At which biaxial strain in the (001) plane does the minimum optical phonon frequency of Sb2S3 (C2/m) come to 36 cm⁻¹, within 1 cm⁻¹? We determine this with PBE+D3(BJ) in the unnamed plane-wave code. The available settings are -3, -1.5, 0, +1.5 and +3 %, and no others.

The first run, at +3 %, gives 32 cm⁻¹. A first result below the target at the outermost setting leaves only one direction open. The search therefore turns to 0 % and finds 40 cm⁻¹.

Drawing a straight line through the last two results, we expect the target at about +1.5 %. The nearest setting, +1.5 %, yields 36 cm⁻¹. The value falls within the tolerance, and the search concludes here.

The runs described so far appear in the following table in the order of their completion.

```
strain (%)	min. optical phonon at Γ (cm⁻¹)
3	32
0	40
1.5	36
```